For LiAsF6 (R-3), we search for the strain along [11-20] under uniaxial stress that yields a minimum optical phonon frequency of 92.0 cm⁻¹, allowing a deviation of 0.4 cm⁻¹. Each trial is a calculation with PBEsol in Quantum ESPRESSO. In answering it, we can draw only on calculations at -3, -2, -1 and 0 %, the settings at which runs are possible.

Starting at 0 %, we obtain 83.2 cm⁻¹. The first run already used a setting at one end of the available range, and its value came out too low. Only settings on one side of it are therefore left to try, so the search moves on to −1 %, which gives 85.9 cm⁻¹. A linear estimate from the last two runs places the target at roughly −3.3 %, so the next run is at the nearest available setting, −3 %. It gives 92.0 cm⁻¹. This lies within the tolerance of the target, so the search ends here.